Which of the point defects in crystals that contain hafnium has the wanted maximum gap near the Fermi level?

The aim here is to find, among 9 point defects in crystals that contain hafnium, one with a maximum gap near the Fermi level of 0.46 eV to within 0.04 eV. Each candidate is calculated in turn using PBE+D3(BJ) in the unnamed code.

Earlier calculations give the distance to the site's neighbours of each candidate, as listed below.

```
candidate    crystal structure                      defect  mean distance to neighbours (Å)
HfS2                 CdI2 type   N-doped, cell of 27 atoms                           2.0473
HfTiCl8                     P2   V-doped, cell of 40 atoms                           2.3410
Hf2Sn2Se3S5                 Cm   N-doped, cell of 24 atoms                           2.0637
HfSe2                CdI2 type  Cl-doped, cell of 27 atoms                           2.6837
ZrHfBr8                     P2   S-doped, cell of 40 atoms                           2.3676
Hf2SeS3                   P3m1  Lu-doped, cell of 24 atoms                           2.6260
Hf3TiSe3S5                P3m1  Bi-doped, cell of 48 atoms                           2.7357
ZrHf3Se3S5                  Cm  Sc-doped, cell of 24 atoms                           2.6004
HfSeS                       Cm                    5.56% Sb                           2.8673
```

For point defects in crystals that contain hafnium, a larger distance to the site's neighbours has mostly gone along with a smaller maximum gap near the Fermi level in earlier results. That trend guides which candidate to try.

We begin with S-doped ZrHfBr8, whose maximum gap near the Fermi level comes out as 1.96 eV. Too high, so a larger distance to the site's neighbours is called for. The next choice is HfSeS with 5.56% Sb, at 2.8673 Å, and it yields 0.21 eV. From a linear estimate based on the last two results, the target lies at a distance to the site's neighbours of about 2.7959 Å. Among those left, Bi-doped Hf3TiSe3S5 is nearest (2.7357 Å) and gives 0.29 eV. Since the result is below the target, the next candidate should have a smaller distance to the site's neighbours. We pick Lu-doped Hf2SeS3 (2.6260 Å), which gives 0.46 eV. This is the crystal we were looking for, so the search stops here.